## Dependence of the mean nearest-neighbour distance of Nb2AsP (Imm2) on the biaxial strain in the (001) plane and choice of a working point

For Nb2AsP (Imm2), the biaxial strain in the (001) plane is to be found at which the mean nearest-neighbour distance comes to 2.5566 Å ± 0.0007 Å. Each setting is calculated with PET-MAD-S 1.6 in UPET 0.3.1. Calculations are available only at the following settings: -0.5, 0, +0.5 and +1 %.

Run 1 is made at 0 %. It gives 2.5615 Å.

So far the result is too high. It is known that stretching a crystal usually moves its atoms apart. The search therefore continues with -0.5 %, and the calculation returns 2.5567 Å.

The deviation from the target is now within the tolerance. The search therefore ends after two runs.